Sequential PBE calculations in VASP 6.6.1 are used to identify, among 12 crystals that contain vanadium, a crystal with a formation energy of -0.7197 eV/atom within 0.0900 eV/atom. Known values of mean atomic mass for all candidates are as follows.

\begin{tabular}{lrr}
\hline
candidate & structure & mean atomic mass (u) \\
\hline
V2Ni12P7 & P-6 & 48.7 \\
Li3NbV3O8 & R-3m & 26.3 \\
HfVSi2 & Pmmm & 71.4 \\
VMoN2 & Pmm2 & 43.7 \\
Dy4V6Os7 & Im-3m & 134.5 \\
La4ErV5 & P4/mmm & 97.8 \\
Ta3Nb2VN6 & P31m & 72.0 \\
TmV4Al8 & I4/mmm & 45.3 \\
ZrVN & P4/nmm & 52.1 \\
Ca2VNiO6 & P4/mmm & 28.6 \\
Zr2VCo3Si3 & Amm2 & 54.9 \\
VCrAs2 & P-3m1 & 63.2 \\
\hline
\end{tabular}

Among crystals that contain vanadium, previous calculations indicate that those with a higher mean atomic mass mostly have a higher formation energy, which is used to select the next candidate.

Initial candidate: HfVSi2, with -0.3112 eV/atom. Since the result is too high, the next candidate has a lower mean atomic mass. Zr2VCo3Si3, with 54.9 u, gives -0.7227 eV/atom. This is the crystal that was sought, and the search ends.